Tuning the Fermi velocity of Si2GeC (P3m1) by pressure

To establish the pressure at which the Fermi velocity of Si2GeC (P3m1) equaled 6.52 ×10⁵ m/s to within 0.04 ×10⁵ m/s, a series of PBEsol calculations was run in PySCF. Only the settings 0, 2, 4 and 6 GPa were available for the calculations.

The search began at 0 GPa, which gave 5.90 ×10⁵ m/s. Since the opening run at an outermost setting fell short of the target, the search continued on the one remaining side, with 4 GPa, which yielded 6.54 ×10⁵ m/s. With this value within the tolerance, the search ended. Interpolated between the runs, the value of 6.52 ×10⁵ m/s corresponded to a setting of about 3.87 GPa.